Crystals of space group Pm-3n: screening by density

Among 12 crystals of space group Pm-3n, one is sought whose density equals 2.702 g/cm³ to within 0.400 g/cm³. Candidates are calculated in turn with PBE, using the unnamed plane-wave code.

The mean atomic mass is already known for each candidate and is listed below:

```
candidate  mean atomic mass (u)
W3B                      140.58
Cd                       112.41
Pb                       207.20
BeS3                      26.30
Ag                       107.87
Zr3Nb                     91.64
V3Si                      45.23
Nb                        92.91
Ni                        58.69
Ta                       180.95
Se                        78.97
In                       114.82
```

Within crystals of space group Pm-3n, earlier calculations show that a higher density mostly accompanies a higher mean atomic mass. Candidates are chosen with this in mind.

The first calculation concerns Ni, and the result is 8.749 g/cm³.

Since the value is too high, BeS3 is calculated next, its mean atomic mass (26.30 u) being lower. The result is 2.967 g/cm³.

This crystal is the one sought, and the search concludes after two runs.